At which biaxial strain in the (0001) plane does the band gap of YScAl2O6 (P-3m1) come to 4.04 eV, within 0.01 eV? We settle this by calculations with PBE in GPAW. Calculations are available only at the following settings: -3, -2, -1 and 0 %.

A first calculation at 0 % yields 3.85 eV. The opening run was placed at the edge of the range of settings. Its result fell short of the target, which leaves only the settings on one side to explore. Moving to -1 % gives 3.93 eV. A straight line through the last two runs reaches the target at about -2.4 %. The nearest available setting is -2 %, which gives 4.01 eV. The last step went the right way but not far enough, so we go on to -3 %, which gives 4.04 eV. The result lies within the tolerance of the target value, so no further runs are needed.